Ir3RuO8 (Immm): matching a target volume per atom by varying the biaxial strain in the (100) plane

The task was to set the biaxial strain in the (100) plane so that Ir3RuO8 (Immm) had a volume per atom of 10.436 Å³, within 0.020 Å³. Calculations with PET-MAD-S 1.6 in UPET answered it. The answer had to come from runs at -3, -2, -1 and 0 %. Those were the only settings allowed.

The first run was at 0 %. It gave 10.584 Å³. So far the result was too high. It is known that stretching a crystal usually gives it more volume. That pointed to −1 % as the next setting. The run gave 10.439 Å³. This was within the tolerance. The search stopped.